Which of 14 crystals of three elements reaches a band gap of 1.45 eV, within 0.10 eV? Candidates are calculated one after another with WC in PySCF. Before the calculations, each structure was relaxed with r2SCAN. The candidates, with their known mean atomic mass:

| candidate | structure | mean atomic mass (u) |
|---|---|---|
| K2Sb4S7 | C2/c | 61 |
| CsGaCl3 | Fm-3m | 62 |
| BSbO4 | I4_1/amd | 33 |
| Al2InAs3 | P3m1 | 66 |
| LiZnP | half-Heusler | 34 |
| HfGeO3 | R3m | 60 |
| B2SbAs | Cm | 55 |
| Si5GeN8 | Pm | 23 |
| HfSnO3 | R3m | 69 |
| HfSi5N8 | Pm | 31 |
| La5Sn3I | P6_3/mcm | 131 |
| TaNb3B4 | Pm-3m | 63 |
| AlAgSe2 | I-42d | 73 |
| ZrHfN2 | P4/mmm | 74 |

Earlier results for crystals of three elements mostly pair a higher mean atomic mass with a smaller band gap. The next candidate is chosen on that basis. Candidate one, Si5GeN8, yields 4.04 eV. The result is above target. Next is ZrHfN2, with a higher mean atomic mass of 74 u, giving 0.00 eV. Linear estimate: mean atomic mass near 56 u. The nearest remaining candidate, B2SbAs at 55 u, gives 0.59 eV. From a straight line through the last two points, the target lies at a mean atomic mass of roughly 27 u. HfSi5N8, with 31 u, comes closest and gives 2.85 eV. Estimating linearly, the target corresponds to a mean atomic mass of about 46 u. LiZnP, at 34 u, is run next and gives 1.23 eV. To raise the value, BSbO4 (mean atomic mass 33 u, so lower) is tried: 1.51 eV. BSbO4 yields 1.51 eV and satisfies the target of 1.45 eV.